### Selecting among point defects in crystals that contain aluminium by substitution energy

The aim is to identify one of 9 point defects in crystals that contain aluminium with a substitution energy of 2.135 eV, accurate to 0.100 eV, and r2SCAN calculations in VASP are carried out candidate by candidate.

As a starting point, the distance to the site's neighbours of every candidate is available from earlier calculations, and these values are given in the following table.

```
candidate	crystal structure	defect	mean distance to neighbours (Å)
TiAl3	Cu3Au type	Nb-doped, cell of 32 atoms	2.8119
AlInCdO4	Imma	N-doped, cell of 28 atoms	2.1105
AlGaTeS2	Imm2	I-doped, cell of 30 atoms	2.6479
Al2Cu	P-3m1	Fe-doped, cell of 27 atoms	2.6865
Al7Co	P2/m	Cu-doped, cell of 32 atoms	2.7724
Al5As3P2	R3m	Si-doped, cell of 30 atoms	2.3647
ScAl2	cubic Laves	Y-doped, cell of 24 atoms	3.2074
Zr2AlC	P6_3/mmc	S-doped, cell of 32 atoms	2.4447
AlB3Sb2P2	Cmm2	Se-doped, cell of 32 atoms	2.4698
```

Earlier results for point defects in crystals that contain aluminium point to a common trend: where the distance to the site's neighbours is larger, the substitution energy is mostly lower. This relation guided the choice of candidates. The first calculation, for I-doped AlGaTeS2, returns 1.131 eV. Since the target is undershot, the next candidate is S-doped Zr2AlC, whose distance to the site's neighbours is smaller at 2.4447 Å, and it returns −0.825 eV. The value for S-doped Zr2AlC departs from the target rather than approaching it, a reminder that the distance to the site's neighbours is not the only factor involved. Because the last value is too low, N-doped AlInCdO4 is chosen next for its smaller distance to the site's neighbours of 2.1105 Å, yielding 5.135 eV. The linear estimate points to a distance to the site's neighbours of about 2.2787 Å, and among the crystals still available Si-doped Al5As3P2, at 2.3647 Å, lies closest. It gives 2.169 eV. This value matches the target of 2.135 eV within the tolerance, so this crystal is the one sought.